The question is at which strain along [0001] under uniaxial stress the Fermi velocity of Cu (hcp) comes to 10.06 ×10⁵ m/s, within 0.01 ×10⁵ m/s. It was answered by calculations with LDA using SIESTA. No settings other than -1.6, -0.8, 0, +0.8 and +1.6 % can be used in the calculations.

The calculation at 0 %, the first of the series, gave 10.12 ×10⁵ m/s.

The result exceeds the target. Since one run cannot indicate the direction, a further run was made at −0.8 %, which yielded 10.09 ×10⁵ m/s.

By a linear estimate, the target is reached at about −1.60 %. The run at the nearest setting, −1.6 %, yielded 10.06 ×10⁵ m/s.

This lies within the tolerance, and the search was ended after three runs.

In the following table, each run is listed in the order of its execution.

```
strain (%)  mean Fermi velocity (×10⁵ m/s)
0                                    10.12
−0.8                                 10.09
−1.6                                 10.06
```